Finding the biaxial strain in the (010) plane that gives Si4Ge2C (Cm) a chosen density

Using PET-OMAD-S in UPET, we look for the biaxial strain in the (010) plane at which Si4Ge2C (Cm) has a density of 3.82 g/cm³, give or take 0.01 g/cm³. Only the settings -3, -2, -1 and 0 % can be used for runs.

At 0 %, the first calculation gives 3.68 g/cm³.

The next run uses -1 %. It was chosen because the value so far is too low and because stretching a crystal usually lowers its density. The result is 3.72 g/cm³.

From a straight line through the last two points, the target should lie near -3.5 %. The nearest setting we can use is -3 %, and it gives 3.82 g/cm³.

This meets the target within the tolerance, and the search is complete after three runs.